Among 10 crystals that contain gallium, we look for one with a minimum direct gap of 3.24 eV, within 0.10 eV, calculating each candidate separately with TPSS in VASP 6.6.1. Before these calculations, all structures were relaxed with PBE. Already available for all candidates is the mean atomic mass, shown in the table.

| candidate | mean atomic mass (u) |
|---|---|
| Al4GaInN6 (Cm) | 31.4 |
| Al2Ga2InSb5 (Imm2) | 91.7 |
| MgScGaO4 (R3m) | 29.0 |
| GaInO3 (R32) | 46.5 |
| LaYGa2O6 (P4/mmm) | 46.3 |
| AlGaO3 (R-3) | 28.9 |
| Al2GaAs2P (Imm2) | 50.8 |
| ScGaO3 (R-3) | 32.5 |
| Al2GaSb3 (Imm2) | 81.5 |
| ScAlGa2O6 (R3) | 30.7 |

For crystals that contain gallium, earlier results suggest that the mean atomic mass and the minimum direct gap tend to move in opposite directions. Candidates with a higher mean atomic mass are therefore expected to have a smaller minimum direct gap.

Calculating Al2GaSb3 first gives a minimum direct gap of 0.91 eV. The result lies below the target. The next candidate therefore has a lower mean atomic mass: LaYGa2O6, at 46.3 u, which gives 3.18 eV. This crystal is the one that was looked for, and the search ends here.